The mean nearest-neighbour distance of GeSnN2 (Ima2) depends on the biaxial strain in the (001) plane. The setting at which it reaches 1.9491 Å, within 0.0004 Å, is located here by calculations with r2SCAN in GPAW 26.7.0. The available settings are restricted to -2.25, -1.5, -0.75 and 0 %, and no intermediate values can be computed.

A first calculation at 0 % yields 1.9547 Å. The next run uses -1.5 % and gives 1.9489 Å. This setting was chosen because the value so far was too high, and stretching a crystal usually moves its atoms apart. It agrees with the target of 1.9491 Å within the tolerance, which concludes the search.